# A target density of states near the Fermi level among crystals that contain rhodium

Which of 12 crystals that contain rhodium has a density of states near the Fermi level of 0.25 states/eV per atom, within 0.02 states/eV per atom? To find out, we run rSCAN calculations in GPAW 26.7.0, one candidate per run.

So we start from what earlier calculations give for the volume per atom of each candidate:

| candidate | volume per atom (Å³) |
|---|---|
| AlRh (CsCl type) | 13.320 |
| In2Rh (antifluorite) | 21.063 |
| NiRh2Sn (Heusler) | 14.561 |
| RhSn2 (fluorite) | 21.384 |
| MnRh2Sn (Heusler) | 15.394 |
| LiGa2Rh (Heusler) | 13.562 |
| LiAl2Rh (Heusler) | 13.542 |
| NbRh (P4/mmm) | 15.648 |
| Rh2Bi (antifluorite) | 19.669 |
| CuRh2Sn (Heusler) | 14.686 |
| LiIn2Rh (Heusler) | 16.958 |
| Rh2P (antifluorite) | 14.103 |

Earlier results for crystals that contain rhodium show that those with a larger volume per atom mostly have a higher density of states near the Fermi level, so we use that to choose.

Our first calculation is for In2Rh, which comes to 0.49 states/eV per atom.

The value is too high. A crystal with a smaller volume per atom is taken next, LiIn2Rh (16.958 Å³), and gives 0.35 states/eV per atom.

A straight line through the last two results puts the target at a volume per atom of about 14.026 Å³. Of the candidates left, Rh2P is nearest, at 14.103 Å³, and gives 0.31 states/eV per atom.

The result exceeds the target, and the search turns to a smaller volume per atom. The choice is AlRh, at 13.320 Å³, which yields 0.26 states/eV per atom.

So this is the crystal we were looking for.